The task was to identify, among 13 crystals that contain aluminium, a crystal with a shear modulus of 36.62 GPa ± 3.00 GPa. I calculated candidates one by one using PET-OMat-S in UPET. The formation energy of each candidate is known from earlier calculations and is listed below.

| candidate | structure | formation energy (eV/atom) |
|---|---|---|
| Al3CuRu2 | P4/mmm | −0.571 |
| AlIn4AsN4 | Imm2 | −0.141 |
| Zr4AlInC2 | P-6m2 | −0.723 |
| Al3In3PN5 | P3m1 | −0.454 |
| Al5GaSb3P3 | Cm | −0.277 |
| AlIn2SbAs4 | P3m1 | −0.088 |
| Mn2Al4NiAg | Pmmm | −0.295 |
| Nb6AlPt | P-4m2 | −0.311 |
| AlGaInSbAs2 | Pmn2_1 | −0.236 |
| YScAlN3 | C2/m | −1.503 |
| Mn4Al5Co | P4/mmm | −0.357 |
| TiAl2GaAs4 | P-4m2 | −0.348 |
| Al4Ni2AgIr | P4/mmm | −0.516 |

For crystals that contain aluminium, earlier results show that a higher formation energy mostly goes with a lower shear modulus, and I choose the next candidate on that basis.

I started with Al3CuRu2 and obtained 92.85 GPa. The result is above the target. Next came AlIn4AsN4, with a higher formation energy of −0.141 eV/atom, which gave 35.09 GPa. For AlIn4AsN4 I obtained 35.09 GPa, which meets the target. In total I needed two runs.